Sought: a crystal, out of 10 crystals of two elements, whose Fermi velocity is within 0.200 ×10⁵ m/s of 2.309 ×10⁵ m/s. Method: SOGGA. Program: VASP. One candidate per run.

Table: mean nearest-neighbour distance of the candidates, from earlier calculations.

```json
[
  {"candidate": "TaNb3", "structure": "Fm-3m", "mean nearest-neighbour distance (Å)": 2.828},
  {"candidate": "CdO", "structure": "rock salt", "mean nearest-neighbour distance (Å)": 2.348},
  {"candidate": "TiSi", "structure": "Cmcm", "mean nearest-neighbour distance (Å)": 2.451},
  {"candidate": "V3W", "structure": "Fm-3m", "mean nearest-neighbour distance (Å)": 2.602},
  {"candidate": "TiPd", "structure": "Pmma", "mean nearest-neighbour distance (Å)": 2.700},
  {"candidate": "HfSi", "structure": "Cmcm", "mean nearest-neighbour distance (Å)": 2.543},
  {"candidate": "Cd2Pt", "structure": "antifluorite", "mean nearest-neighbour distance (Å)": 2.735},
  {"candidate": "PtRu", "structure": "P4/nmm", "mean nearest-neighbour distance (Å)": 2.637},
  {"candidate": "PdSn", "structure": "NiAs type", "mean nearest-neighbour distance (Å)": 2.714},
  {"candidate": "TiCu", "structure": "P4/nmm", "mean nearest-neighbour distance (Å)": 2.559}
]
```

For crystals of two elements, earlier results indicate that the Fermi velocity is mostly higher when the mean nearest-neighbour distance is larger. This is used to select candidates.

The search begins with V3W, for which the calculated Fermi velocity is 4.476 ×10⁵ m/s. Above target, so the next choice is HfSi, with a smaller mean nearest-neighbour distance of 2.543 Å. It yields 5.393 ×10⁵ m/s. With HfSi the result moved away from the target. The dependence on mean nearest-neighbour distance is only approximate, and further candidates are tried. Since the result exceeds the target, the search turns to CdO, whose mean nearest-neighbour distance is smaller, at 2.348 Å. Its result is 2.303 ×10⁵ m/s. This meets the target within the tolerance, and the search among the crystals ends here.